# Finding the pressure that gives Na3Hg (Fm-3m) a target change in volume per atom

We determine the pressure at which Na3Hg (Fm-3m) has a change in volume per atom of -21.333 %. The tolerance is 0.700 %. Calculations use PBEsol as implemented in VASP 6.6.1. Calculations are available only at 1.5, 3, 4.5 and 6 GPa.

We start at 4.5 GPa. This gives -18.019 %. The result lies above the target. A second run at 3 GPa is needed to find the direction. It yields -13.809 %. We draw a straight line through the last two results. It reaches the target at about 5.7 GPa. At 6 GPa, the nearest option, we obtain -21.399 %. This agrees with the target within the tolerance, and the search ends.